This search looked for an elastic constant C33 of 86.9 GPa, within 6.0 GPa, among 17 crystals that contain fluorine. The elastic constant C33 was computed candidate by candidate with PBEsol in Quantum ESPRESSO. Earlier calculations had already given the volume per atom for every candidate. These values are shown in the table.

```
candidate,structure,volume per atom (Å³)
CsRbTiF6,P3m1,17.3
BaBrF,P4/nmm,24.6
MgF2,rutile,11.0
NaYF4,R-3m,13.8
Zn3Br4F2,I4/mmm,23.8
CdSnF6,R-3,15.4
Rb2MgF4,I4/mmm,16.1
LiHF2,R-3m,8.5
NaScF4,R-3m,12.1
LiMgAlF6,P312,9.9
ZnPdF6,R-3,12.2
SrZnAsF,P4/nmm,18.6
BaAgSF,P4/nmm,20.3
PbClF,P4/nmm,19.8
Sr2ClF3,R3m,19.6
NaHgF2,R-3m,16.0
NaInF2,R-3m,15.2
```

Earlier data on crystals that contain fluorine linked a larger volume per atom with a lower elastic constant C33 in most cases. This relation, limited to crystals that contain fluorine, directed the search.

The search began with BaBrF, which gave 55.1 GPa. Since the value fell short of the target, BaAgSF was chosen for its smaller volume per atom of 20.3 Å³. Its result was 78.0 GPa. From the last two points, a straight line gave about 18.6 Å³ for the volume per atom at the target. SrZnAsF, with 18.6 Å³, was nearest among those left and gave 80.1 GPa. A straight line through the last two results put the target at a volume per atom of about 13.1 Å³. Of the remaining candidates, NaYF4 came nearest (13.8 Å³) and gave 65.0 GPa. NaYF4 did not follow the rule of thumb: its result moved away from the target. Factors besides the volume per atom played a part, and further candidates were calculated. Since the value fell short of the target, ZnPdF6 was chosen for its smaller volume per atom of 12.2 Å³. Its result was 91.1 GPa. It matched 86.9 GPa within the tolerance, which identified it as the crystal looked for. The search took five runs.